**Determination of the biaxial strain in the (001) plane at which IrO2 (rutile) attains a specified density**

The question considered is which biaxial strain in the (001) plane brings the density of IrO2 (rutile) to 11.281 g/cm³, with a tolerance of 0.020 g/cm³. It is answered by MACE-MPA-0 calculations in MACE. The search is restricted to the computed settings, namely -1.5, -0.75, 0, +0.75 and +1.5 %.

The run at 0 %, the first of the series, gives 11.171 g/cm³. As stretching a crystal usually lowers its density, and the value obtained so far was too low, the search continued with −1.5 %. The result was 11.380 g/cm³. From the last two points, a linear estimate puts the target at roughly −0.79 %. The nearest setting is −0.75 %, where the result is 11.273 g/cm³. The result is close enough to 11.281 g/cm³, so no further runs are needed. The search took three runs.